LiInO (P4/mmm): adjusting biaxial strain in the (110) plane to reach a set density

The question was at which biaxial strain in the (110) plane the density of LiInO (P4/mmm) reaches 5.625 g/cm³, within 0.010 g/cm³. We answered it with PET-OMAD-S calculations in UPET. The possible settings were 0, +1.5, +3 and +4.5 %, and runs were restricted to these.

Starting at +1.5 %, we obtained 5.706 g/cm³.
Because stretching a crystal usually lowers its density and the last result was too high, the next setting followed directly: +3 %. Its run gave 5.650 g/cm³.
The change was in the right direction and not large enough, so the next run went further, to +4.5 %, giving 5.582 g/cm³.
We found no setting that hit 5.625 g/cm³ within the tolerance. The neighbouring settings +3 % and +4.5 % fell on either side of it, and the closer result came from +3 %, at 5.650 g/cm³. A straight line through both results crossed the target near +3.6 %.